## Search over biaxial strain in the (0001) plane for a target density of Sb2TeSeS (R3m)

The aim is to find the biaxial strain in the (0001) plane at which Sb2TeSeS (R3m) has a density of 6.01 g/cm³, within 0.01 g/cm³. Each run is a PBE+D3(BJ) calculation in VASP. The choice of setting is restricted to -0.75, 0, +0.75 and +1.5 %.

Starting at 0 % gives 5.97 g/cm³.

The current value is too low. Since stretching a crystal usually lowers its density, the next run uses −0.75 %, which gives 6.01 g/cm³.

That meets the target of 6.01 g/cm³. Search complete.